I want to find which of 11 films that contain zinc has an ionisation energy of 5.951 eV, within 0.050 eV. I calculate the ionisation energy one candidate at a time with LDA in GPAW 26.7.0. The geometries come from an earlier relaxation with PBE. The band gap of each candidate is known from earlier calculations:

```
candidate         crystal structure    film  band gap (eV)
ZnSiN2(11-20)                  P3m1   4.6 Å            1.2
ZnWO4(001)                     P2/c  10.0 Å            3.1
ZnCdHgTe3(010)                 Imm2   6.9 Å            1.1
ZnCd2Te3(11-20)                P3m1   6.9 Å            1.5
ZnP2(001)                    P2_1/c  11.2 Å            0.3
CdZnS2(11-20)                   R3m   6.0 Å            1.9
MgZnO2(11-20)                   R3m   6.5 Å            2.0
ZnTe(11-20)                wurtzite   4.4 Å            2.8
MgZnSeS(11-20)                 P3m1   4.0 Å            2.9
HgZnTe2(11-20)                  R3m  11.3 Å            0.7
Zn2Hg3Te4Se(010)                 Cm   4.5 Å            1.6
```

The choice is guided by earlier results for films that contain zinc, where a larger band gap has mostly come with a higher ionisation energy. Starting with ZnWO4(001), I obtain an ionisation energy of 8.074 eV. Too high, so I move to a smaller band gap and pick HgZnTe2(11-20) (0.7 eV). The result is 5.304 eV. Going by a straight line through the last two results, the target lies near a band gap of 1.3 eV. The closest remaining candidate is ZnSiN2(11-20), at 1.2 eV, which gives 5.941 eV. That matches the target of 5.951 eV, so the search ends here after three runs.